Among 9 crystals of space group I4_1/a, one with a minimum direct gap of 4.264 eV, within 0.100 eV, is sought. The minimum direct gap is calculated for one candidate at a time at the PBE level with CP2K. For each candidate, the volume per atom obtained in earlier calculations is summarised in the table below.

| candidate | volume per atom (Å³) |
|---|---|
| CaMoO4 | 13.6 |
| LaNbO4 | 14.5 |
| TaBiO4 | 13.9 |
| SrWO4 | 15.3 |
| BiVO4 | 13.3 |
| HfSiO4 | 9.8 |
| ZrHfS4 | 20.9 |
| ZrGeO4 | 10.8 |
| ZrHfSe4 | 24.5 |

For crystals of space group I4_1/a, it is known from earlier results that the minimum direct gap is mostly smaller where the volume per atom is larger. This relation is applied when candidates are chosen.

CaMoO4 is calculated first and gives 3.241 eV. The value falls short of the target, so a candidate with a smaller volume per atom is chosen. For ZrGeO4 (10.8 Å³), 3.821 eV is obtained. Since this result is too low, a crystal with a smaller volume per atom is selected next: HfSiO4, with 9.8 Å³, which gives 5.113 eV. The search was concluded without a match. Based on the results obtained and the selection rule applied, the sought crystal is expected to have a volume per atom between 9.8 Å³ and 10.8 Å³, but no untried candidate falls within this interval. The closest result, 3.821 eV, was obtained for ZrGeO4.